For WMo2 (CdI2 type) I looked for the strain along [0001] under uniaxial stress that gives a volume per atom of 15.335 Å³, accepting a deviation of up to 0.010 Å³. The calculations were done with PBEsol in GPAW. For this check, calculations are possible at -1.5, 0, +1.5 and +3 % only, and I cannot add intermediate settings.

My first setting was 0 %, which gives 15.430 Å³. The value so far is too high. Since stretching a crystal usually gives it more volume, I moved to -1.5 %, which gave 15.341 Å³. This is close enough to the target of 15.335 Å³, and the search ends after two runs.